Screening crystals of space group Pnma for a prescribed minimum direct gap

This search goes through 11 crystals of space group Pnma to find a minimum direct gap of 2.287 eV within 0.200 eV. The calculations use HSE06+D3 in VASP 6.6.1, one candidate at a time.

The mean nearest-neighbour distance of each candidate is known from earlier calculations. The values are listed below.

| candidate | mean nearest-neighbour distance (Å) |
|---|---|
| HgO | 2.0286 |
| CO2 | 1.1625 |
| N2O | 1.1455 |
| Te2C | 1.8981 |
| HgSe | 2.4825 |
| H4CN2O | 1.0737 |
| H4SeCN2 | 1.1602 |
| Sb2Se3 | 2.6234 |
| SeC | 1.6592 |
| CO | 1.1316 |
| H4CSN2 | 1.1386 |

Earlier results are available for crystals of space group Pnma. They show that the minimum direct gap mostly falls as the mean nearest-neighbour distance rises, so a larger mean nearest-neighbour distance points to a smaller minimum direct gap. This guides the selection.

1. Candidate 1 is H4CN2O. Its minimum direct gap is 6.908 eV.
2. The value lies above the target. The next choice is HgO, with a larger mean nearest-neighbour distance of 2.0286 Å. It gives 3.028 eV.
3. This result is too high, so the next candidate should have a larger mean nearest-neighbour distance. It is HgSe, with a mean nearest-neighbour distance of 2.4825 Å, and gives 2.330 eV.

The result agrees with the target of 2.287 eV within the tolerance. This crystal is the one looked for.